Workflow record: Poisson's ratio of Si (diamond) controlled by pressure

This search looked for the pressure that brought the Poisson's ratio of Si (diamond) to 0.248, with a tolerance of 0.003, using PBEsol in VASP. Only the settings 0, 2, 4, 6 and 8 GPa were available for the runs.

A first calculation was made at 4 GPa. The result was 0.262.

The value was above the target. Since one run gave no direction, a second run followed at 0 GPa, giving 0.231.

Following a straight line through the last two points, the target was expected at about 2.2 GPa. The next run, at 2 GPa, gave 0.247.

This met the tolerance, and no further runs were needed. In total, three runs were made.

The runs are tabulated below in the order in which they were performed.

```
pressure (GPa)  Poisson's ratio
4                         0.262
0                         0.231
2                         0.247
```